The strain along [0001] under uniaxial stress is varied for LaTa3Pb3O12 (R3m). The aim is a band gap of 3.03 eV, with a tolerance of 0.01 eV. CP2K computes each run with PBE. All structures had been relaxed with PBEsol before this step. The search is limited to the settings -1, 0, +1 and +2 %.

The search begins at 0 %. This gives 3.08 eV. Too high. A single run cannot show the direction. The next run is at +2 %. It yields 3.14 eV. From the last two runs, a straight line gives about -1.7 %. We take -1 %, the nearest setting. It returns 3.03 eV. The result is close enough to 3.03 eV. No further run is needed.